Among 11 crystals that contain tin, one was sought with a net spin moment per atom of 1.23 μB, within 0.04 μB. The r2SCAN calculations, run in VASP, took one candidate at a time. All crystal structures had been relaxed beforehand using PBEsol. The table below shows the density of states near the Fermi level for every candidate, taken from earlier calculations.

```
candidate	structure	DOS within 0.2 eV of the Fermi level (states/eV per atom)
CoCuAg2Sn2	Immm	0.52
ZrRuSnPbO6	Imm2	0.23
TiCo2Sn	Heusler	0.22
HoAuSn	half-Heusler	1.94
Ce3Sn	Cu3Au type	1.88
MnNi2Sn	Heusler	0.50
Ni2ReSn	Heusler	0.65
CrSnO3	R3c	0.42
CoNiSn	P3m1	0.55
InCuSn2O6	Pmm2	0.19
RuSnPb2O6	C2/m	0.33
```

This rule held for crystals that contain tin in earlier results: those with a higher density of states near the Fermi level mostly had a larger net spin moment per atom. It shaped the order of the search.

The calculation for MnNi2Sn, the first candidate, gave 1.10 μB. That was too low, so the next candidate had a higher density of states near the Fermi level: Ni2ReSn, with 0.65 states/eV per atom. It gave 0.49 μB. Contrary to the rule of thumb, Ni2ReSn took the value further from the target. The density of states near the Fermi level alone did not decide the outcome, and the search continued. Since the value was below the target, Ce3Sn was tried next, with a higher density of states near the Fermi level of 1.88 states/eV per atom. The result was 0.96 μB. The value was too low, pointing to a higher density of states near the Fermi level. The next candidate, HoAuSn with 1.94 states/eV per atom, gave 1.23 μB. With that result, the search had found its crystal after four runs.